This search goes through 11 crystals that contain manganese until one reaches a degree of spin polarisation near the Fermi level of 21 % within 1 %. Calculations use PBE+D2 in Quantum ESPRESSO, one candidate at a time. Structures come from an earlier relaxation with PBEsol.

For all candidates, the mean atomic mass is known in advance:

```
candidate	structure	mean atomic mass (u)
MnZn3	Cu3Au type	63
CaMn2Te3	P-3m1	89
MnPd2As	Heusler	86
MnPd2Sb	Heusler	97
CaMn2S3	P-3m1	41
LiMnPd2	Heusler	69
MgMnGe	P4/nmm	51
MnCuPd2	Heusler	83
Sr2MnFeO6	P4/mmm	38
MnNi3	Cu3Au type	58
CaMn2Se3	P-3m1	64
```

For crystals that contain manganese, earlier results link a higher mean atomic mass to a lower degree of spin polarisation near the Fermi level in most cases. This trend guides which candidate is tried next.

For Sr2MnFeO6, the first candidate, the calculated degree of spin polarisation near the Fermi level is 33 %.

Too high. The next candidate, MnZn3, has a higher mean atomic mass of 63 u and gives 18 %.

Joining the last two results by a straight line gives a mean atomic mass of about 58 u. MnNi3, with 58 u, is nearest among those left and yields 8 %.

For MnNi3, the result moved the wrong way. The mean atomic mass is evidently not the only factor. Since the value is too low, we choose CaMn2S3, whose mean atomic mass is lower at 41 u. The result is 37 %.

The last two results, on a straight line, reach the target at a mean atomic mass of about 50 u. We take MgMnGe (51 u), the nearest remaining, and get 21 %.

The search therefore ends here, with this crystal as the one sought.